Which of 13 crystals that contain silicon has a formation energy of −2.18 eV/atom, within 0.10 eV/atom? To answer this, MACE-MPA-0+D3(BJ) calculations in MACE were run for one candidate at a time.

Each candidate's mean nearest-neighbour distance, as obtained in earlier calculations, is given in the following table.

| candidate | mean nearest-neighbour distance (Å) |
|---|---|
| SiO2 (C222_1) | 1.62 |
| HfSi3O8 (R3m) | 1.64 |
| ZrSiN2O (Cc) | 1.73 |
| ScSiSe3 (R-3) | 2.37 |
| Mg4HfSiO8 (F-43m) | 1.88 |
| Si2Ge3SnN8 (Pm) | 1.80 |
| SnSiO4 (Cc) | 1.68 |
| Sc2Si2O7 (P2_1/m) | 1.70 |
| SiTeO4 (Cmmm) | 1.86 |
| MgSiN2 (R3m) | 1.78 |
| SiO2 (Imma) | 1.61 |
| SiC (zinc blende) | 1.89 |
| MgSiO3 (Ibam) | 1.69 |

The search drew on earlier results for crystals that contain silicon, in which a larger mean nearest-neighbour distance mostly coincided with a higher formation energy. First, SiTeO4 was calculated. Its formation energy came out as −1.80 eV/atom. Too high. A smaller mean nearest-neighbour distance was sought, and MgSiN2, at 1.78 Å, gave −1.01 eV/atom. MgSiN2 did not follow the rule of thumb: its result moved away from the target. Factors besides the mean nearest-neighbour distance played a part, and further candidates were calculated. Since the value exceeded the target, SiO2 (Imma) was chosen for its smaller mean nearest-neighbour distance of 1.61 Å. Its result was −2.96 eV/atom. A straight line through the last two results put the target at a mean nearest-neighbour distance of about 1.68 Å. Of the remaining candidates, SnSiO4 came nearest (1.68 Å) and gave −2.22 eV/atom. With this result inside the tolerance, the crystal was identified and no further candidates were examined. The search used four runs.